# The pressure at which MgS (rock salt) reaches a given density

To find the pressure at which MgS (rock salt) has a density of 2.94 g/cm³ (within 0.02 g/cm³), calculations were run with revTPSS using VASP. Calculations exist at 0, 5, 10 and 15 GPa. Settings in between were not run.

The first run, at 0 GPa, gives 2.64 g/cm³. At this point the value is too low. The search continues on the side given by the fact that pressure raises the density, which leads to 10 GPa and a result of 2.94 g/cm³. That lies close enough to the target of 2.94 g/cm³, so no further runs are needed.